Which of 11 crystals that contain magnesium has a formation energy of -0.7769 eV/atom, within 0.0800 eV/atom? We calculate the formation energy for one candidate at a time, with PBE in Quantum ESPRESSO.

This table lists the known mean atomic mass of each candidate.

| candidate | mean atomic mass (u) |
|---|---|
| MgNi2Sn (Heusler) | 65.1 |
| MgZn4Se5 (R3m) | 68.1 |
| Mg2ZrTiO6 (P4/mmm) | 28.4 |
| LaMgGe (I4_1md) | 78.6 |
| Mg5Cd2O7 (I4/mmm) | 32.7 |
| MgPbB4C4 (P2/m) | 32.3 |
| MgGeO2 (P2_1/m) | 32.2 |
| MgMnS2 (Cm) | 35.8 |
| MgZn6O7 (Cm) | 37.8 |
| Mg2Ni3Pd3N2 (P4mm) | 57.2 |
| MgIn2S4 (spinel) | 54.6 |

We can use a trend from earlier results: in crystals that contain magnesium, a higher mean atomic mass usually comes with a higher formation energy.

Candidate one is MgMnS2, and its formation energy is -0.9016 eV/atom. That is too low, so the next crystal should have a higher mean atomic mass: MgZn6O7, with 37.8 u. It gives -1.5833 eV/atom. Against the rule of thumb, MgZn6O7 took us away from the target. The mean atomic mass alone does not decide the result, so the search goes on. Since the value is too low, the next candidate has a higher mean atomic mass: MgIn2S4 with 54.6 u, giving -0.8250 eV/atom. That is close enough to the target of -0.7769 eV/atom, so this crystal is the answer.